Among 13 crystals that contain oxygen, one with a longitudinal speed of sound of 3.892 km/s, within 0.100 km/s, is to be found. Candidates are calculated one at a time with MACE-MPA-0 in MACE.

The mean atomic mass of each candidate is already known and is listed below.

```
candidate	structure	mean atomic mass (u)
KSn2BiO6	C2/m	58.1
MgZn3Cd4O8	P1	49.9
Ca2PtRhO6	C2/m	47.4
SrLi2MgAsPO8	P3	25.7
Zr3NbO8	I4/mmm	41.2
MgGa2In2CdO8	Cm	45.3
LiNbAgBiO6	R3	51.3
Ba4Se3O	Pm-3m	100.3
CaZnCu4O6	Pmm2	38.0
Mg3CoO4	Pm	24.5
MgCdGe2O6	R3	37.8
Ge4SN4O	Cm	39.5
Li3GaMo2As2O14	P-1	29.8
```

Earlier results for crystals that contain oxygen show that those with a higher mean atomic mass mostly have a lower longitudinal speed of sound. This was used to guide the choice. A first calculation, for Li3GaMo2As2O14, gives 5.380 km/s. The result is too high, so a crystal with a higher mean atomic mass is taken next: KSn2BiO6, with 58.1 u. It gives 4.670 km/s. Since the last value exceeds the target, a candidate with a higher mean atomic mass is chosen. Ba4Se3O (100.3 u) gives 3.915 km/s. With 3.915 km/s, Ba4Se3O meets the target. This took three runs.